# Searching over the pressure for a wanted volume per atom in AlBiO3 (cubic perovskite)

At which pressure does the volume per atom of AlBiO3 (cubic perovskite) reach 10.409 Å³, within 0.020 Å³? Calculations with AM05 in VASP 6.6.1 should answer this. The choice is limited to 0, 2.5, 5 and 10 GPa. Settings in between can't be run.

The first run, at 0 GPa, gives 10.543 Å³.

The value so far is too high. Since pressure lowers the volume per atom, the next setting to try is 2.5 GPa. It gives 10.418 Å³.

With 10.418 Å³ at 2.5 GPa, the target is met after two runs.